## Matching a set longitudinal speed of sound within crystals of space group I-4

Among 15 crystals of space group I-4, a longitudinal speed of sound of 3.659 km/s (tolerance 0.200 km/s) is sought. Each candidate is calculated in turn with PET-OMat-S+D3(BJ) using UPET. Previously calculated volume per atom for each candidate:

<table>
<tr><th>candidate</th><th>volume per atom (Å³)</th></tr>
<tr><td>Si5GeN8</td><td>9.88</td></tr>
<tr><td>ZnAgPS4</td><td>21.46</td></tr>
<tr><td>MgCdPb2P4</td><td>26.38</td></tr>
<tr><td>Ga4InAsP4</td><td>21.69</td></tr>
<tr><td>LiGeBSe4</td><td>21.93</td></tr>
<tr><td>Al5AsP4</td><td>20.72</td></tr>
<tr><td>ZnAl2Se4</td><td>23.56</td></tr>
<tr><td>MgZnSi2As4</td><td>22.30</td></tr>
<tr><td>Ga5AsP4</td><td>20.68</td></tr>
<tr><td>Ga4SeC2S</td><td>16.37</td></tr>
<tr><td>ScZnCdCuS4</td><td>21.25</td></tr>
<tr><td>AlGaCuAgTe4</td><td>28.49</td></tr>
<tr><td>LiAgB2S4</td><td>15.06</td></tr>
<tr><td>Al4SeC2S</td><td>15.69</td></tr>
<tr><td>Ga5Sb4As</td><td>27.52</td></tr>
</table>

The choice follows a trend seen in earlier results for crystals of space group I-4: where the volume per atom is larger, the longitudinal speed of sound is mostly lower. Starting with MgCdPb2P4 gives a longitudinal speed of sound of 3.894 km/s. The value is above the target, so Ga5Sb4As comes next. Its volume per atom, 27.52 Å³, is larger, and its result is 4.150 km/s. Against expectation, Ga5Sb4As moved the result away from the target. The volume per atom is a rough guide only. Since the value is above the target, a candidate with a larger volume per atom follows: AlGaCuAgTe4, at 28.49 Å³. Result: 3.635 km/s. This crystal meets the criterion, so no further candidates are checked.